Finding a crystal with a set band gap among crystals of four elements

Among 12 crystals of four elements, one with a band gap of 1.62 eV is sought. The tolerance is 0.05 eV. Candidates are calculated one after another with PBE0 in VASP 6.6.1. The crystal structures had been relaxed with rVV10 before these calculations. The candidates and their known mean atomic mass are listed below.

| candidate | mean atomic mass (u) |
|---|---|
| Ge2Sn2TeS5 (P2_1) | 67 |
| YPbSbI2 (P-6m2) | 134 |
| Ge4Sn4Te9S3 (P1) | 100 |
| In3GeSbSe7 (P3m1) | 91 |
| MgGeSn2O4 (Pm) | 50 |
| ScGe2SbS5 (P3m1) | 52 |
| GeSnBi4Te8 (C2/m) | 146 |
| ScGe2SbSe5 (P3m1) | 79 |
| YPbPI2 (P-6m2) | 116 |
| GeSnBi4S8 (C2/m) | 92 |
| MgGe2SnO4 (Amm2) | 44 |
| ScGe2SbTe5 (P3m1) | 106 |

For crystals of four elements, earlier results link mean atomic mass and band gap. A higher value of one mostly comes with a lower value of the other. The choice of candidates follows this.

A first calculation for Ge2Sn2TeS5 yields a band gap of 2.61 eV.

This result is too high. A crystal with a higher mean atomic mass is therefore next. This is YPbSbI2, with a mean atomic mass of 134 u. It gives 1.62 eV.

The result matches the target of 1.62 eV within the tolerance. The search ends with this crystal.